### Matching a required band gap within a set of crystals of three elements

This search looked for a crystal among 10 crystals of three elements whose band gap was 1.3 eV to within 0.1 eV. Each candidate was calculated separately with LAK in VASP. All structures used here had been relaxed beforehand with rev-vdW-DF2. For each candidate, the mean atomic mass was known beforehand:

| candidate | structure | mean atomic mass (u) |
|---|---|---|
| MoSnTe4 | P-6m2 | 121 |
| Ge3Sn5O8 | P4mm | 59 |
| Al3Ga5N8 | Pmm2 | 34 |
| Ni3GeO4 | Cm | 39 |
| B2SeC | P3m1 | 28 |
| NiAsSe3 | C2/m | 74 |
| MoSn3Se8 | Pmm2 | 90 |
| LiAlO2 | P4mm | 16 |
| TaRuTe4 | P2/m | 132 |
| PdPtTe4 | P2_1/c | 135 |

Candidates were picked using a trend seen in earlier results for crystals of three elements, where those with a higher mean atomic mass mostly showed a smaller band gap. The first candidate was B2SeC, with a band gap of 1.1 eV. To bring the value up toward the target, LiAlO2 was taken next for its lower mean atomic mass of 16 u. The result was 1.3 eV. This crystal was within the tolerance of the target, and the search ended after two runs.